Which of 11 crystals that contain cobalt has a Fermi velocity of 4.209 ×10⁵ m/s, within 0.080 ×10⁵ m/s? I calculate the Fermi velocity one candidate at a time with MS-B86bl in VASP 6.6.1. Earlier calculations give the volume per atom of each candidate:

```
candidate           volume per atom (Å³)
MnCo2Pb (Heusler)                   14.0
TaAlCoIr (P4mm)                     13.6
Co3Pt (Cu3Au type)                  12.2
CoSi (CsCl type)                    10.6
TaAlCoRu (P4mm)                     13.8
AlCoNiIr (Pmmm)                     12.3
TaAlCoPt (P4mm)                     13.7
VCo (CsCl type)                     12.1
ZrCo (CsCl type)                    16.4
MnCo (CsCl type)                    11.4
VCo3 (Cu3Au type)                   10.5
```

Earlier results for crystals that contain cobalt show that those with a larger volume per atom mostly have a higher Fermi velocity. I use this to guide the choice.

My first run is for TaAlCoPt. The Fermi velocity is 3.752 ×10⁵ m/s. That is too low, so I turn to a crystal with a larger volume per atom: MnCo2Pb, at 14.0 Å³. It gives 4.195 ×10⁵ m/s. This crystal fits the requirement. Search complete.